Which of the crystals of space group Pm-3m meets the elastic constant C12 requirement

We calculate the elastic constant C12 of 8 crystals of space group Pm-3m one by one with SevenNet-l3i5 in SevenNet until one lands within 7.00 GPa of 53.73 GPa.

The following table gives the volume per atom of the candidates, taken from earlier calculations.

| candidate | volume per atom (Å³) |
|---|---|
| InFe3C | 11.535 |
| V4CN3 | 8.788 |
| YTi3N | 16.437 |
| Mg3ZnSeS3 | 18.396 |
| LaB6 | 10.251 |
| Bi | 35.176 |
| Sc3CdC | 19.015 |
| As | 20.275 |

Within crystals of space group Pm-3m, a larger volume per atom mostly means a lower elastic constant C12, as earlier results show. This trend steers the selection.

First, Bi yields 29.05 GPa. That is too low, so the next candidate has a smaller volume per atom: As, at 20.275 Å³. It gives 12.31 GPa. Contrary to the guiding rule, As lands further from the target. The volume per atom does not decide the outcome alone, and we go on. To raise the value, we pick a crystal with a smaller volume per atom, YTi3N at 16.437 Å³. It gives 78.86 GPa. A straight line through the last two results puts the target at a volume per atom of about 17.886 Å³. The closest remaining candidate is Mg3ZnSeS3, at 18.396 Å³, and it gives 50.35 GPa. That result matches the target within the tolerance, and this crystal is the one the search looks for.